I looked for the pressure at which the volume per atom of Al2PN (P3m1) comes to 14.55 Å³, within 0.03 Å³, using PET-OMAD-S in UPET. Settings other than 0, 1.5, 3, 4.5 and 6 GPa cannot be run.

At 0 GPa, the first run gives 14.93 Å³. The value so far is too high. Since pressure lowers the volume per atom, the next run was 3 GPa, which gave 14.56 Å³. The result is within the tolerance. The search is finished after two runs.